### Finding the biaxial strain in the (100) plane that gives Al4Sb2AsP (Cm) a chosen density

At which biaxial strain in the (100) plane does the density of Al4Sb2AsP (Cm) reach 3.74 g/cm³, within 0.01 g/cm³? Calculations with MACE-MPA-0+D3(BJ) in MACE 0.3.16 answer this. Runs can be made at -1, 0, +1 and +2 % only.

A first calculation at 0 % yields 3.84 g/cm³. The result so far was too high. Since stretching a crystal usually lowers its density, the next run used +2 %. It gave 3.75 g/cm³. This is close enough to the target. The search took two runs in all.